## Identifying a crystal with a given Young's modulus among crystals that contain tin

Among 11 crystals that contain tin, the crystal with a Young's modulus of 85.07 GPa, within 6.00 GPa, was searched for by calculating candidates individually with r2SCAN in VASP.

Values of mean nearest-neighbour distance for each candidate, taken from earlier calculations, are listed below.

\begin{tabular}{lrr}
\hline
candidate & structure & mean nearest-neighbour distance (Å) \\
\hline
Si3SnO8 & Pmmm & 1.800 \\
CsSn2AsBr2 & P-6m2 & 3.185 \\
Ca6SiSnN2 & Fm-3m & 2.623 \\
SnPb3Te4 & Cmmm & 3.231 \\
Si4GeSn3 & P-43m & 2.505 \\
Sn3PbSe4 & Pm-3m & 3.029 \\
Si7Sn & Amm2 & 2.381 \\
BaAlSn & P-6m2 & 3.034 \\
Cd2SnPbP4 & I-4 & 2.550 \\
Ga2CdSnAs4 & I-42m & 2.517 \\
SnO2 & Pbca & 2.048 \\
\hline
\end{tabular}

The selection relied on a trend seen in earlier results for crystals that contain tin, in which a larger mean nearest-neighbour distance usually accompanies a lower Young's modulus.

For the first candidate, BaAlSn, the calculation gave 73.93 GPa.

Since the value was too low, Sn3PbSe4 was calculated next, its mean nearest-neighbour distance of 3.029 Å being smaller. The result was 76.54 GPa.

With the result below the target, the search moved to Cd2SnPbP4, whose mean nearest-neighbour distance is smaller at 2.550 Å, and obtained 75.13 GPa.

The result for Cd2SnPbP4 moved away from the target, contrary to the rule of thumb, which indicates that the mean nearest-neighbour distance is not the only factor. The search was nevertheless continued. To raise the value, a candidate with a smaller mean nearest-neighbour distance was selected. Si4GeSn3, with 2.505 Å, gave 112.51 GPa.

With the result above the target, the search moved to Ga2CdSnAs4, whose mean nearest-neighbour distance is larger at 2.517 Å, and obtained 87.07 GPa.

This crystal thus satisfies the target of 85.07 GPa and concludes the search.